Among 11 crystals that contain hafnium, we look for a volume per atom of 15.17 Å³, within 0.40 Å³. Calculations with PBE in Quantum ESPRESSO 7.5 handle one candidate at a time.

We already know the mean atomic mass of all candidates. Here it is:

<table>
<tr><th>candidate</th><th>structure</th><th>mean atomic mass (u)</th></tr>
<tr><td>HfSi3O8</td><td>C2/m</td><td>32.6</td></tr>
<tr><td>HfTiTaNbO8</td><td>Cmm2</td><td>52.4</td></tr>
<tr><td>Sr2ZrHfO6</td><td>P4/mbm</td><td>54.1</td></tr>
<tr><td>Ba2ZrHfO6</td><td>P4/mmm</td><td>64.0</td></tr>
<tr><td>HfSi2</td><td>Fddd</td><td>78.2</td></tr>
<tr><td>HfCoSb</td><td>half-Heusler</td><td>119.7</td></tr>
<tr><td>Zr2HfTiSe8</td><td>C222</td><td>86.7</td></tr>
<tr><td>ZrHfSi2O8</td><td>I-4</td><td>37.8</td></tr>
<tr><td>HfSO</td><td>P2_13</td><td>75.5</td></tr>
<tr><td>HfPdSi</td><td>Pnma</td><td>104.3</td></tr>
<tr><td>HfSi7C8</td><td>P3m1</td><td>29.4</td></tr>
</table>

In earlier results for crystals that contain hafnium, those with a higher mean atomic mass mostly had a larger volume per atom. This rule shapes which candidate comes next.

The first calculation is for HfSi2. It yields 16.23 Å³.

This is above the target. A candidate with a lower mean atomic mass should help, and HfSO has one, at 75.5 u. Its result is 15.44 Å³.

That result is close enough to the target of 15.17 Å³. The search ends with this crystal.